To find the biaxial strain in the (0001) plane that gives Sb2Te2Se (R-3m) a volume per atom of 29.71 Å³ within 0.04 Å³, I ran a series of PBE+D3(BJ) calculations with VASP 6.6.1. Only a fixed set of settings could be run, namely -1.6, -0.8, 0, +0.8 and +1.6 %.

A first run at -0.8 % resulted in 29.45 Å³. It is known that stretching a crystal usually gives it more volume. Because the current value was too low, this pointed to +0.8 % as the next setting, and the run there gave 29.89 Å³. A straight line through the last two runs reaches the target at about +0.15 %. The nearest available setting is 0 %, and it gave 29.68 Å³. This is within the tolerance, so the search ended there after three runs.